Tuning the mean nearest-neighbour distance of GaCuSe2 (I-42d) by share of Se replaced by S

Using PET-OMat-S in UPET 0.3.1, we search for the share of Se replaced by S at which GaCuSe2 (I-42d) has a mean nearest-neighbour distance of 2.438 Å, to within 0.006 Å. Calculations are available only at 0, 25, 50, 75 and 100 %.

A first run at 50 % returns 2.340 Å. The result lies below the target. To establish the direction, a second run at 75 % is needed, and it gives 2.325 Å. The last step went the wrong way, so we try 0 % on the other side. This gives 2.439 Å. The target of 2.438 Å is thus met within the tolerance, and the search stops here. By interpolating between the runs, we estimate that exactly 2.438 Å corresponds to about 0.5 %.